**A search through crystals of space group R3m for a given shear modulus**

This search covers 10 crystals of space group R3m. The goal is a shear modulus of 55.9 GPa, within 3.0 GPa. Candidates are calculated one at a time with PET-OMat-S in UPET 0.3.1.

Previous calculations provide the volume per atom for all candidates. They are listed in the following table.

| candidate | volume per atom (Å³) |
|---|---|
| Al2PN | 15.209 |
| Ta2Si3C5 | 11.984 |
| NaTiBrN | 16.624 |
| Ga2CS | 16.453 |
| Cd5Te2S3 | 30.010 |
| HfSiC2 | 13.342 |
| GeSnSeS | 24.713 |
| Zr3HfC3N | 12.728 |
| AlCoPt2 | 14.156 |
| Pb4TeSe2S | 30.536 |

Earlier results for crystals of space group R3m show a trend. Those with a larger volume per atom mostly have a lower shear modulus. We use this to choose the next candidate.

1. We start with Pb4TeSe2S. The result is 21.9 GPa.
2. This is too low. So we pick a crystal with a smaller volume per atom: GeSnSeS, with 24.713 Å³. It gives 20.9 GPa.
3. GeSnSeS did not behave as the rule of thumb predicts. Its result moved away from the target. The volume per atom is only a rough guide. We go on. We are below the target. Next is NaTiBrN, with a smaller volume per atom of 16.624 Å³. Its result is 35.6 GPa.
4. We are below the target. Next is HfSiC2, with a smaller volume per atom of 13.342 Å³. Its result is 54.2 GPa.

The value agrees with 55.9 GPa within the tolerance. So this crystal is the one we wanted.